Finding the strain along [001] under uniaxial stress that gives Sr2ZrSnO6 (I4/m) a chosen volume per atom

Using rigid-ion Morse in LAMMPS 22 Jul 2025, we search for the strain along [001] under uniaxial stress at which the volume per atom of Sr2ZrSnO6 (I4/m) equals 13.80 Å³, give or take 0.01 Å³. Calculations are available only at -1.6, -0.8, 0, +0.8 and +1.6 %, so the answer has to be one of these settings.

The search opens with a run at 0 %, which gives 13.75 Å³. +1.6 % is the next choice: the value is too low, and stretching a crystal usually gives it more volume. It yields 13.85 Å³. From a straight line through the two latest points, the target should lie at roughly +0.80 %. A run at +0.8 %, the nearest setting to this, yields 13.80 Å³. We have thus reached 13.80 Å³ within the tolerance, and the search finishes here.

The runs described above are listed below in the order in which they were carried out.

| strain (%) | volume per atom (Å³) |
|---|---|
| 0 | 13.75 |
| 1.6 | 13.85 |
| 0.8 | 13.80 |